The question here is at which share of P replaced by As the density of SiP2O7 (P2_1/c) reaches 4.3 g/cm³, within 0.1 g/cm³. We answer it with MACE-MPA-0 calculations in MACE 0.3.16. You can choose from 0, 25, 50, 75 and 100 %. Other settings cannot be run.

At 50 %, the first calculation comes out at 3.9 g/cm³. Too low so far. A second run at 100 % will show which direction to take, and it gives 4.3 g/cm³. This meets the target within the tolerance. The search took two runs in total.